### Finding the pressure at which LuYAl2O6 (P4/mmm) reaches a target lattice parameter a

The goal is a lattice parameter a of 3.6679 Å for LuYAl2O6 (P4/mmm), within 0.0020 Å, by adjusting the pressure. The runs below were done with SevenNet-0 in SevenNet 0.13.0. Only the following settings can be run: 0, 1.5, 3, 4.5 and 6 GPa.

I started at 0 GPa, which gives 3.6932 Å. So far the result is too high, and because pressure usually shortens the lattice parameters, the search moves to 1.5 GPa. That run gives 3.6842 Å. A linear estimate based on the last two runs suggests 4.2 GPa. The closest setting is 4.5 GPa, and the calculation there gives 3.6674 Å. That is within tolerance of the target, so the search stops here.